We sought the biaxial strain in the (001) plane at which the density of Ti3NiSi4 (Pmc2_1) reached 4.646 g/cm³ to within 0.004 g/cm³, using PET-MAD-S 1.6 calculations in UPET 0.3.1. Only the settings -1, -0.5, 0, +0.5 and +1 % were accessible to the calculations.

A first run at 0 % gave 4.603 g/cm³.

−0.5 % came next and gave 4.624 g/cm³. It was chosen because the value had been too low and stretching a crystal usually lowers its density.

A linear estimate from the last two runs put the target near −1.02 %, so we ran at −1 %, the closest setting available. It gave 4.646 g/cm³.

That result lay close enough to the target of 4.646 g/cm³, so no further runs were made.